Which of 9 crystals that contain aluminium has a formation energy of -0.6699 eV/atom, within 0.0800 eV/atom? To answer this, the formation energy is computed for each candidate in turn, with MS2 in VASP 6.6.1.

The table below lists the volume per atom of each candidate as obtained in earlier calculations.

```
candidate                 volume per atom (Å³)
MgAl (Imma)                               19.0
Sc3AlGaN5 (Cm)                            10.5
NbAlPb2O6 (Pmm2)                          12.3
Al3Ga2Sb4As (Imm2)                        27.7
YAlO3 (cubic perovskite)                   9.9
AlAgSeS (I2_12_12_1)                      22.6
ScAl2In3N6 (P31m)                         13.5
AlRu (R-3m)                               13.8
AlAgS2 (I-42d)                            21.0
```

Earlier results for crystals that contain aluminium show that a larger volume per atom mostly goes with a higher formation energy. This tendency guided the choice of candidates. The first candidate is AlRu, with a calculated formation energy of -0.3381 eV/atom. Since the result is too high, NbAlPb2O6 is chosen next for its smaller volume per atom of 12.3 Å³. Its calculated value is -2.2436 eV/atom. A linear estimate based on the two most recent results suggests a volume per atom near 13.5 Å³. Calculated next is ScAl2In3N6, the nearest remaining at 13.5 Å³, giving -0.7161 eV/atom. Its value lies within the tolerance, and it is thus the crystal sought.